Target formation energy among crystals of space group P2_1/c

This section searches 16 crystals of space group P2_1/c for a formation energy of -1.362 eV/atom ± 0.100 eV/atom. Calculations use PBEsol in Quantum ESPRESSO, one candidate at a time.

Each candidate is listed with its known mean atomic mass.

| candidate | mean atomic mass (u) |
|---|---|
| TaPO | 75.97 |
| PdPtAs4 | 100.20 |
| PtI2 | 149.63 |
| TaNbO4 | 56.31 |
| HfSnO4 | 60.20 |
| CuP2 | 41.83 |
| BaPS3 | 52.90 |
| La2CdSnO6 | 60.49 |
| LiYO2 | 31.96 |
| KLa2TaO6 | 59.39 |
| TaIrO4 | 72.86 |
| La2MgZrO6 | 48.93 |
| SrSc2ZrO6 | 36.48 |
| IrWO4 | 73.34 |
| GeSnSe4 | 84.54 |
| CsInSe3 | 96.93 |

Among crystals of space group P2_1/c, a higher mean atomic mass has mostly gone with a higher formation energy in earlier results, and the search uses this.

The first candidate is La2CdSnO6. Its formation energy is -2.477 eV/atom.

Since the value is below the target, GeSnSe4 is chosen for its higher mean atomic mass (84.54 u). Result: -0.151 eV/atom.

A straight line through the last two results puts the target at a mean atomic mass of about 72.02 u. Of the candidates left, TaIrO4 comes nearest, at 72.86 u, and it gives -1.800 eV/atom.

Linear estimate from the last two results: mean atomic mass ≈ 75.96 u. Nearest remaining candidate: TaPO (75.97 u), result -1.457 eV/atom.

The result matches -1.362 eV/atom, so this crystal is the one sought. The search ends after four runs.